### Searching crystals of space group Cm for a wanted formation energy

Among 16 crystals of space group Cm, the one with a formation energy of -2.33 eV/atom is to be found, to within 0.05 eV/atom. The candidates are calculated one at a time in SevenNet 0.13.0 with SevenNet-0.

Earlier calculations have provided the volume per atom of all candidates. They are collected in the following table.

| candidate | volume per atom (Å³) |
|---|---|
| TaWMoSi6 | 14.0 |
| Ni7PtSiGe7 | 13.8 |
| Al2Ga3InAs2N4 | 15.3 |
| In3SbAs2 | 31.8 |
| Al2Ga3InN6 | 12.0 |
| Si4Sn | 22.7 |
| SiGe11 | 23.4 |
| AlGaIn2Sb4 | 33.3 |
| Al2In2BP5 | 20.5 |
| Hg2SeS | 28.9 |
| Mg3In2SiO8 | 11.8 |
| Sc2AlGaN4 | 10.4 |
| AlGa4P5 | 20.9 |
| Al2CuAg | 15.2 |
| Zn5Cd3Se3S5 | 23.6 |
| Ta5CrSi3C3 | 13.6 |

For crystals of space group Cm, the volume per atom and the formation energy have mostly risen together in earlier results: a larger volume per atom went with a higher formation energy. The next candidate is chosen on this basis.

First, AlGa4P5 is calculated, and a value of -0.47 eV/atom is found. The result lies above the target. For this reason Mg3In2SiO8 is taken next, as its volume per atom is smaller (11.8 Å³). A value of -2.30 eV/atom is obtained. This crystal is therefore the one that was looked for, and the search is complete.